Among 8 crystals with the wurtzite structure, which one has a bulk modulus of 70 GPa, within 4 GPa? We calculate the bulk modulus one candidate at a time with GFN1-xTB in tblite 0.8.0.

The earlier calculations give us the volume per atom of every candidate, as the table shows:

| candidate | volume per atom (Å³) |
|---|---|
| BN | 5.9 |
| AlAs | 21.7 |
| BP | 12.0 |
| BAs | 13.1 |
| InP | 26.7 |
| BeSe | 17.0 |
| GeSn | 28.3 |
| BeTe | 21.4 |

For crystals with the wurtzite structure, earlier results show that the volume per atom and the bulk modulus mostly move in opposite directions, with a larger volume per atom going along with a lower bulk modulus, and that guides the search. First up is BP, which gives 163 GPa. The result is too high, so a crystal with a larger volume per atom comes next: BeSe, with a volume per atom of 17.0 Å³. It gives 89 GPa. The value lies above the target. A crystal with a larger volume per atom should help, so BeTe (21.4 Å³) is next, giving 88 GPa. We're above the target, so we pick AlAs, whose volume per atom of 21.7 Å³ is larger. That gives 67 GPa. That settles it: this crystal is the one we were looking for.